**Looking through crystals that contain germanium for a target effective hole mass**

Finding which of the 10 crystals that contain germanium has an effective hole mass of 1.94 mₑ, within 0.10 mₑ, meant calculating the candidates one after the other, which I did with PBEsol in Quantum ESPRESSO. The crystal structures themselves had been relaxed beforehand with PBE.

For each candidate, the band gap is known from earlier calculations. Here they are:

| candidate | structure | band gap (eV) |
|---|---|---|
| SiGe3O8 | C2 | 3.592 |
| ZrHfGe2O8 | I-4m2 | 3.888 |
| Si2GeSnO8 | C2 | 3.284 |
| GeSnO4 | Cmmm | 0.581 |
| Si2GeN4 | Pm | 3.466 |
| ZrGeO4 | Cmmm | 1.226 |
| SiGe | wurtzite | 0.318 |
| Si9Ge5 | R3m | 0.385 |
| Cd2GeSnO6 | R3 | 0.529 |
| ZrGeO4 | P2_1/c | 2.333 |

Since earlier results for crystals that contain germanium show that a larger band gap mostly comes with a larger effective hole mass, I let this guide the choice. For Si9Ge5, the first one I calculated, the result was 0.15 mₑ. That is too low, so next I took a crystal with a larger band gap: Si2GeSnO8, whose band gap is 3.284 eV. It gave 3.52 mₑ. A linear estimate from the last two results gives a band gap of roughly 1.925 eV, so I took ZrGeO4 (P2_1/c), the nearest of those left at 2.333 eV, and got 1.92 mₑ. This is therefore the crystal the search was meant to find, reached after three runs.